The volume per atom of ZrHfNi2Si4 (Pm) as a function of biaxial strain in the (001) plane

The aim is the biaxial strain in the (001) plane that brings the volume per atom of ZrHfNi2Si4 (Pm) to 13.678 Å³ within 0.030 Å³. The calculations use LDA in VASP. Calculations are available only at -3, -1.5, 0, +1.5 and +3 %.

The calculation at −3 %, the starting point, gives 13.322 Å³. The value so far is too low. Since stretching a crystal usually gives it more volume, the next run used −1.5 %, which gave 13.493 Å³. A straight line through the last two runs reaches the target at about +0.1 %. The nearest available setting, 0 %, gives 13.669 Å³. With this, the search for 13.678 Å³ is complete after three runs.

In order of execution, the runs are as follows.

| strain (%) | volume per atom (Å³) |
|---|---|
| −3 | 13.322 |
| −1.5 | 13.493 |
| 0 | 13.669 |